Calculations at the WC level with FLEUR MaX-R8.1 were used to find the pressure for which the band gap of Mg2GeO4 (spinel) equals 3.59 eV to within 0.02 eV. All calculations were performed on geometries previously relaxed with PBEsol. The search is limited to the values 0, 3, 6 and 9 GPa, at which calculations can be performed.

The search was started at 0 GPa, where 3.24 eV was found. The first run was performed at an end of the range of settings and fell short of the target. The remaining candidates therefore lay on one side only, and the calculation was repeated with 3 GPa, giving 3.36 eV.

Linear estimation from the last two runs gives approximately 8.8 GPa. The calculation was therefore performed at 9 GPa, the nearest setting available, and gave 3.59 eV. Agreement within the tolerance was thereby reached after three runs, and the search was ended.